Locating the share of As replaced by P at which ZnSnAs2 (I-42d) attains a prescribed density

The question here is at which share of As replaced by P the density of ZnSnAs2 (I-42d) reaches 5.3 g/cm³, within 0.1 g/cm³, and calculations with MACE-MPA-0+D3(BJ) in MACE 0.3.16 are used to answer it. Only the settings 0, 25, 50, 75 and 100 % are open to calculation, which means that the value in question has to be located within this fixed set.

Starting at 50 %, one obtains 5.0 g/cm³.

The value so far lies below the target, but one run alone does not reveal the direction in which to move, so a second is made at 0 %, giving 5.5 g/cm³.

A linear estimate from the last two results places the target at about 20 %, so the next run is made at 25 %, the closest setting available, and gives 5.3 g/cm³.

With this value inside the tolerance, the search comes to an end.